For YSc3O6 (R3) we ask which biaxial strain in the (11-20) plane gives a volume per atom of 12.809 Å³ within 0.030 Å³. The answer comes from a series of PET-OMat-S calculations carried out in UPET. Our choice is restricted to 0, +1.5, +3 and +4.5 %, because these are the only settings at which a run can be done.

The starting run at 0 % comes out at 12.576 Å³.

The current value is too low, and since stretching a crystal usually gives it more volume, we choose +1.5 % for the next run. It yields 12.795 Å³. This matches the target of 12.809 Å³ within the tolerance, so the search stops after two runs.